This search covers 14 crystals that contain scandium and targets a minimum optical phonon frequency of 45.89 cm⁻¹ within 2.00 cm⁻¹. The minimum optical phonon frequency is calculated for each candidate in turn, with PBE+D3(BJ) in the unnamed code. The table below lists the bulk modulus for every candidate, taken from earlier calculations.

\begin{tabular}{lr}
\hline
candidate & bulk modulus (GPa) \\
\hline
Sc2Br3Cl3 (R3) & 14.86 \\
Sc2Sb2Te3S3 (C2/m) & 34.29 \\
ScTaCl8 (P2) & 11.65 \\
ScInSiS (P3m1) & 53.71 \\
ScNbCl8 (P2) & 11.83 \\
ScBiTe2Se (R3m) & 40.88 \\
ScSbTe2S (R3m) & 36.04 \\
Sc2I3Br3 (R3) & 13.82 \\
ScInCS (P3m1) & 62.11 \\
ScInGeS (P3m1) & 52.43 \\
Sc2TeSe (P3m1) & 50.38 \\
Sc2H3Br3 (R32) & 52.02 \\
Sc2Br3F3 (R3) & 21.60 \\
ScVCl8 (P2) & 13.59 \\
\hline
\end{tabular}

Since earlier results for crystals that contain scandium mostly pair a higher bulk modulus with a higher minimum optical phonon frequency, we choose candidates accordingly.

1. The first candidate is Sc2H3Br3, with a minimum optical phonon frequency of 101.52 cm⁻¹.
2. The value is above the target. The next candidate should have a lower bulk modulus. ScNbCl8 has 11.83 GPa, and it gives 42.81 cm⁻¹.
3. A straight line through the last two results puts the target at a bulk modulus of about 13.94 GPa. The closest remaining candidate is Sc2I3Br3 (13.82 GPa), which gives 47.27 cm⁻¹.

With this result the crystal meets the target of 45.89 cm⁻¹, and we stop after three runs.